This work finds, by PBEsol calculations with the unnamed plane-wave code, the strain along [110] under uniaxial stress for which the volume per atom of Cu3AsS4 (P-43m) equals 17.958 Å³ to within 0.010 Å³. Runs are available at -2, -1, 0, +1 and +2 % and at no intermediate values.

Initially, at 0 %, the value is 17.859 Å³. The value so far is too low. Since stretching a crystal usually gives it more volume, the next run uses +1 % and gives 17.913 Å³. Following a straight line through the latest pair of runs points to roughly +1.8 %. The calculation at +2 % returns 17.964 Å³. This lies within the tolerance of the target, so the search ends after three runs.